For NbMnNiIr (Pmm2), the strain along [100] under uniaxial stress giving a transverse strain of -0.31 %, with a tolerance of 0.03 %, was searched for. The calculations were carried out at the MACE-MPA-0 level using MACE. Calculations can be performed only at the following settings: -1, -0.5, +0.5 and +1 %.

The starting point was -0.5 %, for which 0.15 % was found. So far the result is too high. It is known that a crystal that is stretched in one direction usually shrinks across it. Accordingly, +1 % is chosen as the next setting, and -0.29 % is obtained. The tolerance is met, and the search is concluded with two runs in total.